Among 14 crystals of three elements, we look for one with a formation energy of -2.03 eV/atom, within 0.09 eV/atom. The formation energy is calculated for one candidate at a time with r2SCAN in the unnamed code. The mean atomic mass of every candidate is already known and is listed in the table below.

| candidate | mean atomic mass (u) |
|---|---|
| MgCdO2 (I-42d) | 42.18 |
| LiSbSe2 (Cmme) | 71.66 |
| TiNb2Mo3 (P4/mmm) | 86.92 |
| PtSnSb (Pmn2_1) | 145.18 |
| MgSnO2 (P4/nmm) | 43.75 |
| TiTaO4 (I4_1md) | 48.80 |
| Nb2AsC (P6_3/mmc) | 68.19 |
| RbScO2 (P6_3/mmc) | 40.61 |
| HfTiSi2 (P4/mmm) | 70.63 |
| SiSn3O8 (P2/m) | 42.68 |
| La3YN (Pm-3m) | 103.93 |
| Si3SnO8 (Immm) | 27.58 |
| MgHgSe2 (I-42d) | 95.71 |
| Pb3Te2Se (P3m1) | 159.30 |

In earlier results for crystals of three elements, the mean atomic mass and the formation energy have mostly risen together, so that a higher mean atomic mass meant a higher formation energy. The search follows this trend.

The first candidate is La3YN, whose formation energy comes out at -0.56 eV/atom.

To bring the value down toward the target, we take SiSn3O8, with a lower mean atomic mass of 42.68 u. Its result is -2.02 eV/atom.

This result is within the tolerance, and so this crystal is the answer to the search.